**Matching the transverse strain of IrO2 (rutile) to a goal through the strain along [001] under uniaxial stress**

We want to find the strain along [001] under uniaxial stress at which IrO2 (rutile) has a transverse strain of 0.4 %, give or take 0.1 %. To find it, we run LDA calculations in SIESTA. The available settings are limited to -2, -1, +1 and +2 %.

We start at +2 % and get -0.7 %.

Our current value is too low, and a crystal that is stretched in one direction usually shrinks across it. The search therefore moves to -1 %, which gives 0.4 %.

The result is close enough to the target, so we are done after two runs.